Dependence of the lattice parameter b of InCu3Ag2Sn2 (Pm) on pressure

We searched for the pressure at which the lattice parameter b of InCu3Ag2Sn2 (Pm) equals 4.173 Å to within 0.003 Å. All runs used PBE as implemented in VASP 6.6.1. Calculations are available only at 0, 1.5, 3 and 4.5 GPa.

The first run, at 0 GPa, gave 4.208 Å. So far the result is too high. It is known that pressure usually shortens the lattice parameters. The search therefore moves to 1.5 GPa. There the value is 4.192 Å. The last two runs define a straight line that meets the target at roughly 3.3 GPa. The nearest setting we could use was 3 GPa, and it gave 4.174 Å. This lies within the tolerance of the target value. No further runs are needed.

The following table summarizes every run in the sequence in which it was carried out.

| pressure (GPa) | b (Å) |
|---|---|
| 0 | 4.208 |
| 1.5 | 4.192 |
| 3 | 4.174 |